Goal for La2Ti2O7 (Cmc2_1): find the shear strain between [001] and [100] that gives a mean nearest-neighbour distance of 1.9764 Å, to within 0.0005 Å. Runs are done in GPAW at the PBE level. The available settings are 0, +1.5, +3 and +4.5 %, and no others can be run.

Starting at +1.5 %, the calculation gives 1.9798 Å.

With the value above target, the next run goes to +4.5 % to see the trend. It gives 1.9727 Å.

On a linear estimate the target lies at about +2.9 %. The closest setting that can be run is +3 %: 1.9763 Å.

That is within the tolerance of the target, so the search stops here.